The task is to locate the share of Al replaced by Ga for which the density of Al4SbAs3 (P-43m) equals 5.37 g/cm³, with a tolerance of 0.08 g/cm³. All runs use PBEsol in VASP. Because the runs were restricted to 0, 25, 50, 75 and 100 %, intermediate settings are not considered here.

The search begins at 25 %, where the result is 4.24 g/cm³. Because the value falls short of the target and one run gives no direction, the next calculation is made at 0 %, with the result 3.86 g/cm³.

A straight line through the last two runs reaches the target at about 99 %. The nearest available setting is 100 %, which gives 5.38 g/cm³. Since the target of 5.37 g/cm³ is met within the tolerance, the search stops here.